## The density of crystals that contain bromine: a search for a given value

To find a crystal among 12 crystals that contain bromine with a density of 5.4 g/cm³, within 0.2 g/cm³, the candidates were calculated one by one with LDA, using SIESTA. The search made use of the mean atomic mass, known for every candidate, as listed in the following table.

```
candidate           mean atomic mass (u)
CdGeBr2O2 (Pmm2)                    62.8
Mg2SbBr (R3m)                       62.6
Sr2BrN (R-3m)                       67.3
NaLi5Br2Cl4 (C2/m)                  29.9
InBi2BrO4 (P4/mmm)                  84.6
BiBrO (P4/nmm)                     101.6
BiSb3Br4O4 (I4mm)                   79.8
Mg2PBr (R3m)                        39.9
Ca4SiI3Br (P-43m)                   72.1
Cs2Ge2Br3Cl3 (Cm)                   75.7
GeSnBr2O2 (P4mm)                    63.9
NbSbP2Br2 (P-6m2)                   72.7
```

Earlier results for crystals that contain bromine showed that those with a higher mean atomic mass mostly had a higher density, and this guided the choice of candidates.

The search began with Ca4SiI3Br, which gave 3.2 g/cm³.

Since the result was too low, the next candidate was chosen with a higher mean atomic mass. This was InBi2BrO4 (84.6 u), which gave 8.6 g/cm³.

From the last two results, a straight line suggested a mean atomic mass of about 77.2 u. Among those left, Cs2Ge2Br3Cl3 was nearest at 75.7 u, and its result was 4.3 g/cm³.

Based on a linear estimate from the last two results, the target corresponded to a mean atomic mass of about 78.0 u. Next came BiSb3Br4O4, the nearest remaining candidate (79.8 u), which gave 6.9 g/cm³.

The closest value obtained was 4.3 g/cm³, for Cs2Ge2Br3Cl3. The results up to that point, read together with the rule used to choose candidates, indicated that the wanted crystal would have a mean atomic mass between 75.7 u and 79.8 u. Because no remaining candidate had a mean atomic mass within that range, the search was concluded after four runs without a match.